Determination of the strain along [110] under uniaxial stress at which NiSi (P2_13) attains a specified volume per atom

Calculations with AM05 in VASP are used to establish the strain along [110] under uniaxial stress that gives NiSi (P2_13) a volume per atom of 11.122 Å³, to within 0.005 Å³. Calculations are available only at the settings -1.5, 0, +1.5 and +3 %.

The first run, at 0 %, gives 11.085 Å³. The current value being too low, the next setting is taken on the side indicated by the fact that stretching a crystal usually gives it more volume. At +3 %, 11.144 Å³ is found. From a straight line through the two latest points, the target is expected at about +1.9 %. A run at +1.5 %, the nearest possible setting, gives 11.122 Å³. With this result inside the tolerance, the search is complete after three runs.